### Picking a crystal by longitudinal speed of sound among crystals that contain titanium

The goal is a longitudinal speed of sound of 6.24 km/s, within 0.10 km/s. There are 13 crystals that contain titanium to choose from, and each is calculated with PET-OMat-S in UPET only when needed.

Each candidate's mean atomic mass is given below. It does not need to be calculated:

| candidate | mean atomic mass (u) |
|---|---|
| TiCo3Rh3Mo (P4mm) | 78.7 |
| Zr2Hf2TiN5 (Immm) | 65.7 |
| TiAl2 (fluorite) | 33.9 |
| Ti2V2Si3Ge (Pmmm) | 44.3 |
| TiMo3 (Cmmm) | 83.9 |
| TiTa3Si2 (Fmm2) | 107.8 |
| ZrTi2MoC4 (C2/m) | 41.4 |
| TiAs (P6_3/mmc) | 61.4 |
| Hf2TiNbO8 (Pmmm) | 52.1 |
| TiCo2SnO6 (R3) | 38.0 |
| TiAlN2 (P3m1) | 25.7 |
| Ti8Si7Ge (Pmmm) | 40.8 |
| Ti2NiSi6 (I4/mmm) | 35.9 |

To pick the next candidate, we use a trend seen in earlier results for crystals that contain titanium: a higher mean atomic mass mostly comes with a lower longitudinal speed of sound.

We start with Hf2TiNbO8. Its longitudinal speed of sound comes out as 6.85 km/s. With the value above the target, Zr2Hf2TiN5 is chosen for its higher mean atomic mass of 65.7 u. It yields 6.67 km/s. Drawing a straight line through the last two results gives a mean atomic mass of about 98.2 u. The closest remaining candidate is TiTa3Si2, at 107.8 u, which gives 5.46 km/s. Taking a straight line through the last two points, the target falls at a mean atomic mass of about 80.7 u. Nearest among the rest is TiCo3Rh3Mo at 78.7 u, giving 6.20 km/s. This crystal matches the target of 6.24 km/s within the tolerance, so it is the one we were looking for.